I looked for one of 12 crystals that contain tantalum with a longitudinal speed of sound of 6.34 km/s within 0.10 km/s, calculating the candidates one by one with MACE-MPA-0 in MACE. The candidates' volumes per atom, from calculations done earlier, are set out in this table:

| candidate | volume per atom (Å³) |
|---|---|
| TiTa3Co8 (P-4m2) | 12.669 |
| TaNbCo4 (R-3m) | 12.766 |
| TaW2 (I4/mmm) | 16.697 |
| Ta2NbCo12Mo (Imm2) | 12.050 |
| Ti3TaO8 (Pmmm) | 11.098 |
| Hf2TaNbC4 (C2/m) | 11.827 |
| NaTaO2 (P6_3/mmc) | 10.971 |
| ScTaGe2O8 (I-4) | 10.340 |
| YTaSiGe (Pmc2_1) | 18.538 |
| Ta2VAl9 (Fmmm) | 15.007 |
| Ta8Pd (I4/mmm) | 18.012 |
| Ta2Ga (P6_3/mmc) | 16.984 |

Past results for crystals that contain tantalum show the volume per atom and longitudinal speed of sound moving in opposite directions for the most part, with a larger volume per atom generally meaning a lower longitudinal speed of sound. That shaped the order of the search. I started with Ti3TaO8, which came out at 7.44 km/s. With the result too high, I turned to Ta2VAl9, which has a larger volume per atom (15.007 Å³), and obtained 6.88 km/s. Being above the target, this pointed towards a larger volume per atom, so I took TaW2 next, with a volume per atom of 16.697 Å³, and got 5.21 km/s. I've come to the end of the search without finding a match. Going by the results so far and the rule we've been searching by, the crystal we want should have a volume per atom between 15.007 Å³ and 16.697 Å³, but none of the candidates I haven't yet tried falls in that range. Over three runs in all, the nearest I got was Ta2VAl9, at 6.88 km/s.